Which of 8 crystals of space group P6_3mc that contain oxygen has a volume per atom of 18.738 Å³, within 0.500 Å³? The volume per atom is calculated with SevenNet-0+D3(BJ) in SevenNet 0.13.0, one candidate at a time.

The mean atomic mass of every candidate is already known and is listed below.

| candidate | mean atomic mass (u) |
|---|---|
| SnSiO4 | 35.1 |
| GeSnO4 | 42.6 |
| TiGeO4 | 30.7 |
| SiCO4 | 17.3 |
| HfGeO4 | 52.5 |
| Zn2Co3O8 | 33.5 |
| SiGeO4 | 27.5 |
| MgZn2O3 | 33.8 |

The search is guided by earlier results for crystals of space group P6_3mc that contain oxygen, in which a higher mean atomic mass mostly came with a larger volume per atom. The search starts with TiGeO4, which gives 22.942 Å³. Too high. A crystal with a lower mean atomic mass is chosen, SiGeO4 (27.5 u), and gives 19.009 Å³. With this result inside the tolerance, the crystal is identified and the search is complete after two runs.